For Cd6TeSe2S3 (Cm), we look for the strain along [010] under uniaxial stress that gives a band gap of 0.280 eV (within 0.006 eV). Calculations with PBEsol in Quantum ESPRESSO 7.5 will tell us. The answer must come from the settings we can actually run. Those are -0.8, 0, +0.8 and +1.6 %, and only those.

The first run is at 0 %. It gives 0.330 eV. The value is above the target. With a single point we cannot yet see the direction. We try +0.8 %. The result is 0.373 eV.

Fit a straight line to the last two points. The target falls at roughly −0.93 %. So we run at −0.8 %, the nearest setting. We get 0.284 eV. That meets the tolerance. No further runs are needed.